The task is to find the pressure at which the volume per atom of Si4SnC5 (P3m1) reaches 11.42 Å³, within 0.02 Å³. This is answered by calculations with PBE in VASP 6.6.1. Only the settings 0, 1.5, 3 and 6 GPa are available for the runs.

The search begins at 0 GPa, where the result is 11.60 Å³. With the value too high, the choice of the next setting follows from physics: pressure lowers the volume per atom. The run at 3 GPa gives 11.42 Å³. This is within the tolerance, and the search ends here.